We have 13 crystals that contain tin and want the one with a formation energy of −2.92 eV/atom, allowing 0.10 eV/atom. The formation energy is calculated with SevenNet-0 in SevenNet 0.13.0 for one candidate at a time.

The following table shows the volume per atom for all candidates, known from earlier calculations.

```
candidate      structure  volume per atom (Å³)
K2SnPbF6          P4/mmm                 21.87
Sr2TiSnO6           I4/m                 12.98
Cu5Au5Sn2           P2_1                 16.44
Sr3Ru2SnO9        P4/mmm                 13.09
Ge3SnTe4            Cmmm                 28.49
Hf3SnO8             Cmmm                 11.09
Si4Ge5Sn           I-4m2                 23.17
SnPb2C            P6_3mc                 26.75
ZnSnPb6Te5Se3       Amm2                 31.68
TiSnS4              Imma                 22.30
Ba2CaSn3O9         P-3m1                 14.27
InCuSn2O6           Amm2                 13.73
MgSnTeSe            Ima2                 29.08
```

Among crystals that contain tin, earlier results show the formation energy mostly rising with the volume per atom: a larger volume per atom usually means a higher formation energy. This guides the search.

Starting with Si4Ge5Sn, we get a formation energy of 0.01 eV/atom.

The value is too high, so we choose Hf3SnO8, which has a smaller volume per atom of 11.09 Å³. The calculation gives −2.98 eV/atom.

The result is within the tolerance, and this crystal is the one the search was after.